Search among crystals of space group Pm that contain silver for a wanted bulk modulus

Question: which of 12 crystals of space group Pm that contain silver has a bulk modulus of 136.2 GPa, within 5.0 GPa? The bulk modulus is calculated for one candidate at a time with SevenNet-l3i5 in SevenNet.

Earlier calculations give the following formation energy for the candidates.

```
candidate	formation energy (eV/atom)
CuAg2Ir9	0.1019
CoCu4Ag	0.1403
Co2CuAg2Ir7	0.1019
CoAg4PdSn2	-0.0236
InCu2Ag	0.0156
Cu9Ag3Sn4	0.0276
NiCu4Ag	0.0830
Ag2PdSn	-0.1977
Cu4AgIr	0.1361
Cu2AgGe	0.0655
Co8CuAg2Ir	0.1629
Co3CuAg2Ir6	0.1283
```

The choice of candidate relies on earlier results for crystals of space group Pm that contain silver, in which a higher formation energy mostly came with a higher bulk modulus.

First run on Cu4AgIr: 160.0 GPa. Since the value is above the target, NiCu4Ag follows, with its lower formation energy of 0.0830 eV/atom. It gives 134.2 GPa. The target was 136.2 GPa, and this crystal meets it. Search stopped after two runs.